**Adjusting the biaxial strain in the (0001) plane to set the mean nearest-neighbour distance of HfSnO3 (R-3)**

Calculations with rev-vdW-DF2 in VASP were made to find at which biaxial strain in the (0001) plane the mean nearest-neighbour distance of HfSnO3 (R-3) would come to 2.0917 Å, with a tolerance of 0.0020 Å. Only the settings -4.5, -3, -1.5 and 0 % were open to calculation.

At 0 %, the first calculation yielded 2.1023 Å. Because stretching a crystal usually moves its atoms apart, and the value up to this point was too high, -3 % was taken as the next setting. It yielded 2.0795 Å. The last two runs, joined by a straight line, pointed to about -1.4 %. The next run was therefore made at -1.5 %, the nearest setting available, and gave 2.0907 Å. It fell within the tolerance, so the search stopped at this point.